### Co (fcc): setting the density of states near the Fermi level by way of the thickness of a film with (110) faces

The question here is at which thickness of a film with (110) faces the density of states near the Fermi level of Co (fcc) reaches 1.05 states/eV per atom, within 0.01 states/eV per atom, and we answer it with r2SCAN+rVV10 calculations in the unnamed code. The geometries used here come from an earlier relaxation with PBE. Now, runs can be done at 3.7, 5, 6.2 and 7.5 Å, but not at any other setting.

First we try 7.5 Å. That gives 0.92 states/eV per atom. An extreme setting was tried first, and its value is too low. The search therefore moves to the remaining side, starting with 6.2 Å, which yields 0.94 states/eV per atom.

Since the last step went the right way without reaching the target, 5 Å is next, and it gives 1.04 states/eV per atom. That is within the tolerance of the target, so the search stops here.

The following table lists each of these runs, from the first one to the last.

| thickness (Å) | DOS within 0.2 eV of the Fermi level (states/eV per atom) |
|---|---|
| 7.5 | 0.92 |
| 6.2 | 0.94 |
| 5 | 1.04 |